For Cs2InAgCl6 (Fm-3m), the share of Cl replaced by F is sought at which the formation energy equals −2.0986 eV/atom within 0.0600 eV/atom. The search uses PET-MAD-S 1.6 as implemented in UPET. Calculations can be run only at the following settings: 0, 33.3, 66.7, 83.3 and 100 %.

Starting at 0 % yields −1.6946 eV/atom. The first run was made at one end of the range of settings, and its value came out too high. Only settings on one side of it therefore remain, so 33.3 % was run next, giving −1.9857 eV/atom. Still short of the target, though heading the right way, so the next run goes on to 83.3 %. The result is −2.4639 eV/atom. Since the target falls between the values at 33.3 % and 83.3 %, a run at 66.7 %, which sits between them, comes next. This gives −2.2875 eV/atom. Between the adjacent settings 33.3 % and 66.7 % the result crosses −2.0986 eV/atom, but neither result is within tolerance, so no available setting qualifies. The closest is 33.3 % (−1.9857 eV/atom). Interpolating linearly between them gives an estimate of about 46 %.